**Which of the crystals of space group I-4 has the wanted elastic constant C33?**

The task is to find, among 11 crystals of space group I-4, a crystal whose elastic constant C33 is 115.62 GPa. A deviation of 8.00 GPa is allowed. The calculations use MACE-MPA-0+D3(BJ) in MACE 0.3.16, one crystal after another. Start with what is known. Earlier calculations give the following formation energies for the candidates.

\begin{tabular}{lr}
\hline
candidate & formation energy (eV/atom) \\
\hline
Al4GaAs5 & -0.40 \\
Cd2SiGeN4 & -0.41 \\
Mg2SiGeN4 & -1.04 \\
Ca2SiGeN4 & -1.14 \\
LuTaSi2O8 & -3.18 \\
Zr2TiSiO8 & -3.34 \\
ZrSiGePbO8 & -2.34 \\
Sr2SiGeN4 & -1.05 \\
Zr2HfSiO8 & -3.47 \\
Cu2HgSiSe4 & -0.25 \\
Ba2SiGeN4 & -0.93 \\
\hline
\end{tabular}

Among crystals of space group I-4, a higher formation energy mostly goes with a lower elastic constant C33. This is known from earlier results, and it guides our choice. The search begins with Zr2HfSiO8, which gives 320.10 GPa. The value is above the target. The next candidate should have a higher formation energy. We take Cd2SiGeN4, whose formation energy is -0.41 eV/atom. The result is 167.57 GPa. We are too high. A crystal with a higher formation energy should help. Cu2HgSiSe4 has -0.25 eV/atom and gives 76.05 GPa. The value falls short of the target. Next is Al4GaAs5, with a lower formation energy, namely -0.40 eV/atom. The calculation gives 115.72 GPa. This matches the target of 115.62 GPa, so this crystal is the answer.